This entry looks for the biaxial strain in the (11-20) plane at which CdS (wurtzite) has a volume per atom of 26.076 Å³, within 0.020 Å³. The runs use CHGNet 0.3.0 in the chgnet package. Only -1.2, 0, +1.2 and +2.4 % can be used as settings.

The first run, at 0 %, gives 26.227 Å³.

The last result was too high. The choice of the next setting follows from the fact that stretching a crystal usually gives it more volume. That setting is −1.2 %. It yields 26.085 Å³. The search ends here, after two runs. The result is within the tolerance.